Selecting a crystal by change in volume per atom among silver-doped crystals

Which of 12 silver-doped crystals has a change in volume per atom of -0.50 %, within 0.10 %? The change in volume per atom is calculated with r2SCAN in GPAW 26.7.0, one candidate at a time. For the candidates, earlier calculations provide the distance to the site's neighbours listed here.

\begin{tabular}{lrrr}
\hline
candidate & crystal structure & defect & mean distance to neighbours (Å) \\
\hline
ZnTe & zinc blende & Ag-doped, cell of 32 atoms & 2.7299 \\
Al5Ni2 & P6\_3/mmc & Ag-doped, cell of 28 atoms & 2.5851 \\
Si3GeO8 & Cmmm & Ag-doped, cell of 24 atoms & 1.9988 \\
MgAl2C2 & P-3m1 & Ag-doped, cell of 45 atoms & 2.6926 \\
SiC & P6\_3mc & Ag-doped, cell of 32 atoms & 2.1365 \\
Co & fcc & Ag-doped, cell of 27 atoms & 2.5679 \\
Cu & fcc & Ag-doped, cell of 27 atoms & 2.5976 \\
GaIr & CsCl type & Ag-doped, cell of 32 atoms & 2.6481 \\
Mg2Ge & antifluorite & Ag-doped, cell of 24 atoms & 2.7845 \\
LiBr & wurtzite & Ag-doped, cell of 36 atoms & 2.7030 \\
CuAsS & Pnma & Ag-doped, cell of 24 atoms & 2.5117 \\
SiGe3Sn4 & P3m1 & Ag-doped, cell of 32 atoms & 2.5162 \\
\hline
\end{tabular}

For silver-doped crystals, earlier results indicate that the change in volume per atom is mostly smaller where the distance to the site's neighbours is larger, which informs the choice of candidate.

The search begins with Ag-doped CuAsS, which gives 2.42 %.

Ag-doped ZnTe follows, as its distance to the site's neighbours of 2.7299 Å is larger and the last result was too high. The result is 0.45 %.

Since the result is too high, Ag-doped Mg2Ge is chosen for its larger distance to the site's neighbours (2.7845 Å). It gives -0.45 %.

This matches the target of -0.50 % within the tolerance, and after three runs the crystal sought has been found.